## Searching among films with (110) faces for a given electron affinity

To find which of 12 films with (110) faces has an electron affinity of 4.721 eV within 0.090 eV, candidates are calculated one at a time with PBE0@PBE in GPAW. All structures used here had previously been relaxed with PBEsol.

Earlier calculations give the band gap of each candidate, as listed below.

\begin{tabular}{lrrr}
\hline
candidate & crystal structure & film & band gap (eV) \\
\hline
SiGeO4(110) & C222\_1 & 10.0 Å & 6.5 \\
AlP(110) & zinc blende & 5.8 Å & 1.7 \\
Pb3TeSe2(110) & I4/mmm & 12.5 Å & 1.8 \\
Mg2ZnGeO4(110) & – & 8 Å, Ge at the surface & 3.7 \\
HfSiO4(110) & I4\_1/amd & 7.0 Å & 6.9 \\
BAs(110) & zinc blende & 13.5 Å & 1.7 \\
ZnSe(110) & zinc blende & 8.0 Å & 3.6 \\
In2AsP(110) & – & 8 Å, As at the surface & 2.4 \\
Lu2Si2O7(110) & C2/m & 15.9 Å & 6.7 \\
ZnGeP2(110) & I-42d & 7.7 Å & 2.0 \\
InAs(110) & – & 11 Å, As at the surface & 1.8 \\
Ga5In2N7(110) & – & 11 Å, In at the surface & 1.9 \\
\hline
\end{tabular}

In earlier results for films with (110) faces, band gap and electron affinity have mostly moved in opposite directions, a larger band gap going with a smaller electron affinity. This helps decide which candidate to try.

First, SiGeO4(110) is calculated. Its electron affinity is 3.342 eV.

The value falls short of the target. Next is Mg2ZnGeO4(110), which has a smaller band gap (3.7 eV), and it gives 1.783 eV.

Contrary to the rule of thumb, Mg2ZnGeO4(110) took the value further from the target. The band gap is evidently not the only factor, and the search goes on. To bring the value up, a crystal with a smaller band gap is chosen: AlP(110), at 1.7 eV. It gives 4.705 eV.

With this result the target is met, and the search among the crystals is complete.